The target is a minimum direct gap of 2.529 eV, within 0.200 eV. There are 16 crystals that contain scandium to choose from. Each is calculated in turn with HSE06 in the unnamed plane-wave code. The crystal structures were relaxed beforehand with another method, r2SCAN. The candidates and their known mean atomic masses are listed below.

| candidate | structure | mean atomic mass (u) |
|---|---|---|
| Na3Y2ScO6 | C2/m | 32 |
| KScTi2O6 | P4/mmm | 28 |
| LuSc2AlO6 | P-6m2 | 39 |
| ScInO3 | R32 | 42 |
| ScAlO3 | C2/c | 24 |
| ScInW2O8 | P-3m1 | 55 |
| Sc2GaIn2N5 | C2/m | 46 |
| ScCuS2 | I-42d | 43 |
| Sc2O3 | C2/m | 28 |
| ScBN2 | R3m | 21 |
| LiScO2 | P6_3/mmc | 21 |
| LaScSe3 | Pnma | 84 |
| ScPSe2S2 | C2 | 50 |
| ScNbO4 | P-4m2 | 34 |
| SrSc2TiO6 | P4/mmm | 32 |
| Y2Sc2Ga2InN7 | Imm2 | 44 |

For crystals that contain scandium, earlier results link the mean atomic mass and the minimum direct gap. A higher mean atomic mass mostly means a smaller minimum direct gap. The choice of candidates follows this rule.

The first candidate is LiScO2. Its minimum direct gap comes out at 5.317 eV.

The result is above the target. The next choice is Sc2GaIn2N5, with a higher mean atomic mass of 46 u. It gives 2.711 eV.

This is the crystal we were looking for. No more candidates are needed.